Which of 14 crystals that contain nitrogen has a density of 4.60 g/cm³, within 0.30 g/cm³? To answer this, PET-OMAD-S calculations in UPET 0.3.1 were run for one candidate at a time. For all candidates, the mean atomic mass was known beforehand:

| candidate | structure | mean atomic mass (u) |
|---|---|---|
| NbAlWN3 | P-62m | 57.62 |
| In2AsN | R3m | 79.64 |
| Y2GaN3 | P-3m1 | 48.26 |
| Al5InPN5 | P3m1 | 29.23 |
| Al2Ga3InN6 | Cm | 38.50 |
| Hf3TiN4 | P-6m2 | 79.92 |
| MoN2 | P6_3/mmc | 41.32 |
| TiVMoN3 | P3m1 | 39.46 |
| YSc5N6 | P-3m1 | 33.14 |
| Y2Sc3InN6 | Cm | 42.63 |
| AlWN2 | P-6m2 | 59.71 |
| Zr5MoN6 | P-6m2 | 53.01 |
| Zr5SiN8 | R-3m | 42.59 |
| Al3B3PN5 | Amm2 | 17.87 |

Earlier results for crystals that contain nitrogen showed that those with a higher mean atomic mass mostly had a higher density. This trend guided the choice of candidates.

The first calculation, for In2AsN, returned 6.20 g/cm³. The result lay above the target. The next candidate, AlWN2, had a lower mean atomic mass (59.71 u) and gave 10.45 g/cm³. The rule of thumb failed for AlWN2, whose result lay further from the target. The mean atomic mass was therefore not the whole story, and the search proceeded. Since the value exceeded the target, Al3B3PN5 was chosen for its lower mean atomic mass of 17.87 u. Its result was 2.76 g/cm³. From the last two points, a straight line gave about 27.88 u for the mean atomic mass at the target. Al5InPN5, with 29.23 u, was nearest among those left and gave 3.87 g/cm³. A linear estimate from the last two results placed the target near a mean atomic mass of 36.70 u. The closest candidate left was Al2Ga3InN6, at 38.50 u, which gave 5.47 g/cm³. Linear estimate of the mean atomic mass at the target: about 33.46 u. Nearest remaining candidate: YSc5N6 (33.14 u). Result: 4.72 g/cm³. The match was found here, after six runs.